How the share of Si replaced by Ge can be chosen to give Ti3NiSi4 (Pm) a required lattice parameter b

In this example we ask at which share of Si replaced by Ge the lattice parameter b of Ti3NiSi4 (Pm) reaches 3.81 Å, within 0.01 Å. We answer the question with calculations using r2SCAN in the unnamed plane-wave code. It should be kept in mind that runs are possible at 0, 6.25, 12.5 and 25 % and at no other settings.

At 12.5 %, the calculated value is 3.88 Å.

This is too high. Since a single run does not tell us in which direction to go, we make a second run at 6.25 %, which gives 3.84 Å.

A straight line through the last two results reaches the target at about 1.6 %. The nearest available setting is 0 %, which gives 3.81 Å.

This lies within the tolerance, and we stop the search at this point.